For ZnSnO2 (P4mm), which pressure gives a minimum direct gap of 1.403 eV, within 0.006 eV? We answer this with calculations in the unnamed code, using r2SCAN+D3(BJ). The choice of settings is limited to 0, 1, 2 and 4 GPa, and no further values can be calculated.

The first run, at 0 GPa, gives 1.474 eV. With the first setting already at the limit of the range and its result too high, every remaining candidate lies on one side. Next in line is 1 GPa, with a result of 1.441 eV. From the last two runs, a linear estimate places the target near 2.2 GPa. The run at 2 GPa, the nearest available, yields 1.403 eV. The result falls within the tolerance, so no further runs are needed. In all, three runs were made.